It is to be found which of 10 crystals of space group C2/m reaches an effective hole mass of 2.236 mₑ to within 0.070 mₑ. For this, rSCAN calculations in VASP are run on one candidate at a time. The crystal structures had been relaxed with r2SCAN before these calculations were made.

Below, the candidates are listed together with their minimum direct gap, known from earlier calculations.

| candidate | minimum direct gap (eV) |
|---|---|
| Cu7AgO4 | 0.68 |
| NaCu7O4 | 1.06 |
| MgTiO3 | 3.20 |
| LaScO3 | 3.56 |
| Sc5InN6 | 0.90 |
| HfGeO4 | 4.50 |
| TlCu7O4 | 0.82 |
| Na2TaO3 | 1.20 |
| HfPtSn2Se8 | 0.46 |
| InCu7O4 | 0.71 |

In choosing candidates, use is made of earlier results for crystals of space group C2/m, in which a larger effective hole mass was mostly found where the minimum direct gap was larger.

A first calculation was made for InCu7O4, giving 1.497 mₑ.

The value is too low. The search moves to a larger minimum direct gap. For Na2TaO3, with 1.20 eV, the result is 1.831 mₑ.

Since the result was too low, MgTiO3 was chosen next for its larger minimum direct gap of 3.20 eV. A value of 2.280 mₑ was obtained.

Since this crystal meets the target, it is taken as the result of the search, which required three runs.